At which strain along [0001] under uniaxial stress does the density of Al4NiRhRu2 (R-3m) reach 7.53 g/cm³, within 0.01 g/cm³? Calculations with PBE in VASP 6.6.1 should answer this. The choice is limited to -3, -2, -1 and 0 %. Settings in between can't be run.

Run one is at 0 % and yields 7.45 g/cm³.
So far the result is too low. We know that stretching a crystal usually lowers its density. That points to −1 %, which gives 7.49 g/cm³.
A linear estimate from the last two points puts the target near −2.0 %. We run the closest available setting, −2 %, and get 7.53 g/cm³.
That matches 7.53 g/cm³ within the tolerance, so no more runs are needed.